**Selection of crystals of space group Cm by effective hole mass**

The search seeks, among 8 crystals of space group Cm, one with an effective hole mass of 0.539 mₑ to within 0.020 mₑ, calculating each candidate in turn with PBEsol in VASP 6.6.1. The band gap of each candidate, known from earlier calculations, is listed below.

```
candidate   band gap (eV)
ScGa2B3N6            2.43
Mg8TeSeS6            1.76
Al4GaInP6            1.45
Sc3AlGaBN6           1.87
BePb4SeS4            0.67
AlIn2As3             0.30
Al5SbAs4             0.97
Al3Ga3InP7           1.37
```

Among crystals of space group Cm, a larger band gap has mostly gone with a larger effective hole mass in earlier results. The choice of candidates follows this rule.

Calculation begins with Sc3AlGaBN6, whose effective hole mass is 0.681 mₑ. To lower the result, Mg8TeSeS6, with a smaller band gap of 1.76 eV, is calculated next: 0.549 mₑ. This crystal meets the criterion, and the search concludes after two runs.